Finding the biaxial strain in the (001) plane that gives TiSiN2O (Cc) a chosen density

The biaxial strain in the (001) plane is varied until the density of TiSiN2O (Cc) comes to 2.94 g/cm³, within 0.01 g/cm³. The runs use LDA in SIESTA 5.4.2. The search is limited to the settings -1.2, 0, +1.2 and +2.4 %, since runs are possible there and nowhere else.

Starting at +2.4 %, the calculation gives 2.81 g/cm³. So far the result is too low. It is known that stretching a crystal usually lowers its density. This points to +1.2 % as the next setting, which gives 2.85 g/cm³. Drawing a straight line through the last two results puts the target near -1.5 %. The next run is at -1.2 %, the nearest setting available, and gives 2.94 g/cm³. That meets the target within the tolerance, so the search finishes with three runs.